Selecting from crystals of three elements by formation energy

The task is to find, among 12 crystals of three elements, one whose formation energy is -0.619 eV/atom within 0.050 eV/atom. Calculations use SevenNet-0 in SevenNet, one crystal at a time.

The table gives the known mean atomic mass for every candidate.

| candidate | mean atomic mass (u) |
|---|---|
| Cu2PtRh (C2/m) | 106.27 |
| CaZrSb2 (R-3m) | 93.71 |
| NiIrSi2 (Pmc2_1) | 76.77 |
| YAlN2 (P3m1) | 35.98 |
| Nb2CrFe (P4/mmm) | 73.41 |
| Zn3CdO4 (P-43m) | 46.57 |
| TiSnO4 (Cmmm) | 38.43 |
| Ga7Sb2P5 (R3m) | 63.32 |
| YInN2 (P4/mmm) | 57.94 |
| HgPdO2 (Pmna) | 84.75 |
| TiNbC (P3m1) | 50.93 |
| Mn2FeCo (P4/mmm) | 56.16 |

Earlier results show a pattern for crystals of three elements. Those with a higher mean atomic mass mostly also have a higher formation energy, which guides the next pick. The search starts with HgPdO2, which gives -0.380 eV/atom. Too high, so next is NiIrSi2, with its lower mean atomic mass (76.77 u). It comes out at -0.637 eV/atom. This is the crystal the search was for, and no further candidate is checked.